# Finding the strain along [001] under uniaxial stress that gives SrTiO3 (Amm2) a target transverse strain

Runs with PET-MAD-S 1.6 in UPET are used to find the strain along [001] under uniaxial stress at which the transverse strain of SrTiO3 (Amm2) equals 0.7 % within 0.1 %. Calculations are available only at the following settings: -3, -1.5, +1.5 and +3 %.

The first run, at +1.5 %, gives -0.2 %. So far the result is too low. It is known that a crystal that is stretched in one direction usually shrinks across it. The search therefore continues with -1.5 % and obtains 0.3 %. The last two runs, joined by a straight line, point to about -3.9 %. The run at -3 %, the nearest setting, gives 0.7 %. Here the result meets the tolerance, and the search ends.

All runs from this section are collected in the following table in the order they were carried out.

| strain (%) | transverse strain (%) |
|---|---|
| 1.5 | -0.2 |
| -1.5 | 0.3 |
| -3 | 0.7 |